### Finding a crystal with a given ionisation energy among films that contain silicon

We search 14 films that contain silicon for a crystal whose ionisation energy is 5.66 eV to within 0.10 eV. Each candidate is calculated separately with HSE06@PBE, using GPAW. The structures were not relaxed with the method used for these calculations. They come from an earlier relaxation with PBE.

Earlier calculations provide the band gap of all candidates, listed here.

| candidate | crystal structure | film | band gap (eV) |
|---|---|---|---|
| SiGe3(11-20) | R3m | 6.0 Å, H-capped | 2.0 |
| SiSn(10-10) | wurtzite | 3.7 Å, H-capped | 2.1 |
| Si2Ge(001) | C2/m | 13.5 Å, H-capped | 1.4 |
| Si5Ge(11-20) | P3m1 | 3.9 Å, H-capped | 2.8 |
| SiC(110) | zinc blende | 12.3 Å, H-capped | 2.8 |
| Si5Ge2C(100) | I-4 | 13.2 Å | 0.9 |
| SiGe2(001) | Cmcm | 9.9 Å, H-capped | 1.1 |
| Si2Ge3Sn(100) | I-4m2 | 4.1 Å, H-capped | 2.1 |
| Lu2Si3N4O3(100) | P-42_1m | 11.4 Å | 2.7 |
| Si4GeSn(100) | Imm2 | 8.1 Å, H-capped | 1.6 |
| K2SiF6(110) | Fm-3m | 11.7 Å | 8.9 |
| BaSiN2(001) | Cmce | 11.5 Å | 3.0 |
| HfSiO4(001) | P2_1/c | 10.0 Å | 5.1 |
| Si3Ge(100) | P2/m | 6.4 Å, H-capped | 2.0 |

For films that contain silicon, earlier results suggest that the ionisation energy is mostly higher where the band gap is larger. We use this as a guide. We start with SiGe2(001), which gives 4.70 eV. Since the result is below the target, the next candidate should have a larger band gap. We choose Lu2Si3N4O3(100) (2.7 eV), which gives 5.59 eV. This crystal meets the target within the tolerance, and no further candidates need to be checked.